The question for Al3AsPN (Imm2) is at which strain along [010] under uniaxial stress its uniaxial stress reaches -0.6 GPa, within 0.1 GPa. We answer it with vdW-DF-C09 calculations in SIESTA 5.4.2. It is worth keeping in mind that the runs are limited to a fixed set of settings, namely -1, -0.5, +0.5 and +1 %.

A first calculation at +0.5 % yields 0.6 GPa. As more stretching needs more tensile stress, and the present value is too high, the search moves towards -1 %. With this setting we obtain -1.4 GPa. From a straight line through the two latest points, the target should lie near -0.40 %. The closest setting available, -0.5 %, yields -0.7 GPa. The result therefore meets the target of -0.6 GPa within the tolerance, and we end the search.